The aim is to locate the pressure for which Ba3TiO5 (I4/mcm) has a mean nearest-neighbour distance of 2.1796 Å, accurate to 0.0040 Å, and LAMMPS calculations at the rigid-ion Morse level serve this purpose. It should be kept in mind that the available settings are limited to 0, 4, 8 and 16 GPa.

At 0 GPa, the initial calculation yields 2.2082 Å. The result so far was too high, and since pressure usually brings the atoms closer together, the next run used 8 GPa, which gave 2.1617 Å. A linear estimate based on the two latest runs gives roughly 4.9 GPa, and the calculation at the closest available setting, 4 GPa, returns 2.1819 Å. The result is therefore close enough to the target, and the search concluded after three runs.

For reference, the table below lists every run discussed so far, arranged in the sequence in which it was performed.

| pressure (GPa) | mean nearest-neighbour distance (Å) |
|---|---|
| 0 | 2.2082 |
| 8 | 2.1617 |
| 4 | 2.1819 |